The aim is to find, among 10 crystals of three elements, a crystal whose density of states near the Fermi level is 0.19 states/eV per atom within 0.01 states/eV per atom. We use PBE+D3 in Quantum ESPRESSO and calculate one candidate at a time. Before these calculations, all structures had been relaxed with PBEsol.

Below, each candidate is shown with its mean atomic mass, which is known beforehand.

| candidate | structure | mean atomic mass (u) |
|---|---|---|
| GePb4C3 | Amm2 | 117.2 |
| In2Au3Sn | C2/m | 156.5 |
| In2AsN | P3m1 | 79.6 |
| Si4GeC3 | Amm2 | 27.6 |
| Si2GeC | Pm | 35.2 |
| Cu3Au3Sn2 | Pmm2 | 127.4 |
| AgInTe2 | R-3m | 119.5 |
| ZnInAs | half-Heusler | 85.0 |
| NaSn2As2 | R-3m | 82.1 |
| Cu3Ag3Sn2 | Pmm2 | 94.0 |

Among crystals of three elements, a higher mean atomic mass has in earlier results mostly gone with a higher density of states near the Fermi level, and we use this to pick the next candidate.

First we calculate Cu3Ag3Sn2 and obtain 0.27 states/eV per atom. This is too high, so we go to a crystal with a lower mean atomic mass: In2AsN, whose mean atomic mass is 79.6 u. It gives 0.19 states/eV per atom. The search ends here, since this crystal is the one sought.